The target is a density of 5.771 g/cm³ for Li2HgGeO4 (C222_1), within 0.006 g/cm³, and the setting to find is the strain along [010] under uniaxial stress. The runs used PBEsol in Quantum ESPRESSO. We can only run the calculations at -1.5, 0, +1.5 and +3 %.

Starting at 0 % gives 5.788 g/cm³. The value so far is too high. Since stretching a crystal usually lowers its density, the next run was +1.5 %, which gave 5.760 g/cm³. The search ends without a setting inside the tolerance. 0 % and +1.5 % are neighbours, and 5.771 g/cm³ falls between their results, yet both miss it. +1.5 % comes closest with 5.760 g/cm³. Interpolating linearly between the two gives about +0.9 % for 5.771 g/cm³.